# A target mean nearest-neighbour distance among crystals that contain manganese

Among 9 crystals that contain manganese, we looked for one with a mean nearest-neighbour distance of 1.9349 Å, allowing 0.0200 Å, and evaluated the candidates one by one with LDA in VASP.

The table gives the known mean atomic mass of every candidate.

| candidate | mean atomic mass (u) |
|---|---|
| MnIr (P4/mmm) | 123.6 |
| Mn3FeSi4 (R3) | 41.6 |
| MnAgPtSn (F-43m) | 119.1 |
| MnW3 (R-3m) | 151.6 |
| Mn2CoPd (Pmmm) | 68.8 |
| MnFeNi4Pt2 (Pmmm) | 92.0 |
| RbVMnO6 (Imma) | 31.9 |
| MnFe (P4/mmm) | 55.4 |
| Ba2TiMnO6 (P4/mmm) | 47.3 |

Among crystals that contain manganese, a higher mean atomic mass has mostly gone with a larger mean nearest-neighbour distance in earlier results, and this guides which candidate to try.

Starting with Ba2TiMnO6, we obtain 2.0926 Å.

This is too high, so we turned to a crystal with a lower mean atomic mass: RbVMnO6, whose mean atomic mass is 31.9 u, gives 1.9275 Å.

That is close enough to the target, 1.9349 Å, and the search ends with this crystal after two runs.